The question addressed here is which pressure gives Pb (fcc) a density of 12.111 g/cm³, with a tolerance of 0.040 g/cm³. The answer is obtained from r2SCAN+rVV10 calculations in VASP 6.6.1. The set of admissible settings is restricted to 0, 1, 2 and 4 GPa.

Starting at 0 GPa, the value obtained is 11.321 g/cm³. At this stage the result is too low. It is known that pressure raises the density. The search therefore moves to 1 GPa, where the calculated value is 11.541 g/cm³. A linear estimate based on the last two results places the target near 3.6 GPa. The run is made at the closest available setting, 4 GPa, and yields 12.132 g/cm³. This value agrees with the target of 12.111 g/cm³ within the tolerance, so no further run is required.